Which of 12 crystals of space group Fm-3m has a band gap of 3.41 eV, within 0.20 eV? The band gap is calculated for one candidate at a time with PBEsol in VASP. Already available for all candidates is the mean atomic mass, listed here.

```
candidate   mean atomic mass (u)
Cs2MnAgF6                   54.3
K3GaCl6                     40.0
KSbF6                       34.4
La2TiVS6                    56.9
NaScTi2O6                   26.0
Cs2LiBiBr6                  96.1
EuAu3                      185.7
Rb2NbVO6                    41.1
K2PtBr6                     83.6
TaCoSn2O6                   57.3
Ba2LaPO6                    54.1
Ca6ZrO8                     30.6
```

Guiding the choice is a trend seen in earlier results for crystals of space group Fm-3m: a higher mean atomic mass mostly goes with a smaller band gap.

1. The search begins with TaCoSn2O6, which gives 0.57 eV.
2. The next candidate, Ca6ZrO8, has a lower mean atomic mass (30.6 u), as the last result was too low. It gives 3.98 eV.
3. From a linear estimate through the last two results, the target lies near a mean atomic mass of 35.1 u. The closest remaining candidate is KSbF6, at 34.4 u, which gives 5.37 eV.
4. The result for KSbF6 moved away from the target, against the rule of thumb, so the mean atomic mass is not all that counts. The search continues. The next candidate, La2TiVS6, has a higher mean atomic mass (56.9 u), as the last result was too high. It gives 0.00 eV.
5. Next is Rb2NbVO6, with a mean atomic mass of 41.1 u, closest among the remaining candidates to the estimate of 42.6 u from a straight line through the last two results. It gives 0.58 eV.
6. Since the result is too low, the next candidate has a lower mean atomic mass. K3GaCl6, with 40.0 u, gives 3.50 eV.

That is close enough to 3.41 eV, so the search stops after six runs.